Which of the 9 crystals that contain strontium has an effective electron mass of 2.4 mₑ, to within 0.1 mₑ? Calculations with PBE in VASP answer this, taking one candidate at a time. Structures: relaxed with r2SCAN prior to these calculations. Known minimum direct gap of the candidates (earlier calculations):

```
candidate           minimum direct gap (eV)
SrSn2PbO6 (P4/mmm)                    2.411
Sr2HfTiO6 (Amm2)                      2.861
BaSr2Ti3O9 (P-3m1)                    2.053
Sr2VInO6 (Fm-3m)                      1.724
Sr2TaInO6 (Fm-3m)                     4.268
BaSr2Zr3O9 (P-3m1)                    3.508
BaSr2Hf3O9 (P-3m1)                    3.958
Sr2WTeO8 (I-4)                        3.132
SrAu2O4 (I4_1/a)                      1.637
```

For crystals that contain strontium, earlier results indicate that the effective electron mass is mostly smaller where the minimum direct gap is larger. The search uses this as a guide. Calculation begins with Sr2HfTiO6, which gives 1.9 mₑ. Since the value lies below the target, SrSn2PbO6 is chosen for its smaller minimum direct gap of 2.411 eV. It yields 0.2 mₑ. For SrSn2PbO6 the value departs from the target against the expected trend. Factors other than the minimum direct gap evidently contribute, and the search proceeds. Since the value lies below the target, SrAu2O4 is chosen for its smaller minimum direct gap of 1.637 eV. It yields 2.3 mₑ. With this result the crystal matches the target of 2.4 mₑ within the tolerance, and the search stops.